The distance to the site's neighbours of TiSi2 (Fddd) is to be brought to 2.6285 Å, within 0.0020 Å, by varying the share of Ti replaced by V. Each run is an r2SCAN calculation in VASP. Only the settings 0, 8.33, 12.5 and 25 % are available for runs.

Starting at 25 %, the result is 2.6226 Å. An extreme setting was tried first, and its value is too low. The search therefore moves to the remaining side, starting with 8.33 %, which yields 2.6353 Å. Drawing a straight line through the last two results puts the target near 17.3 %. The run at 12.5 %, the nearest setting, gives 2.6271 Å. That is within the tolerance. The search stops here, after three runs.

Summary of all runs, in chronological order:

<table>
<tr><th>share replaced (%)</th><th>mean distance to neighbours (Å)</th></tr>
<tr><td>25</td><td>2.6226</td></tr>
<tr><td>8.33</td><td>2.6353</td></tr>
<tr><td>12.5</td><td>2.6271</td></tr>
</table>